Finding the strain along [010] under uniaxial stress for a set volume per atom in Li2CuO2 (Immm)

Here, SevenNet-0+D3(BJ) calculations in SevenNet 0.13.0 locate the strain along [010] under uniaxial stress that gives Li2CuO2 (Immm) a volume per atom of 9.71 Å³ to within 0.01 Å³. Only the settings 0, +0.5, +1 and +1.5 % are available for this search.

At +0.5 %, the first calculation gives 9.65 Å³. So far the result is too low, and stretching a crystal usually gives it more volume. The next run therefore uses +1 % and yields 9.68 Å³. A straight line through the last two runs reaches the target at about +1.50 %. The nearest available setting is +1.5 %, and it gives 9.72 Å³. This lies within the tolerance, so the search stops here.

The following table gives all runs in the order in which they were made.

```
strain (%)	volume per atom (Å³)
0.5	9.65
1	9.68
1.5	9.72
```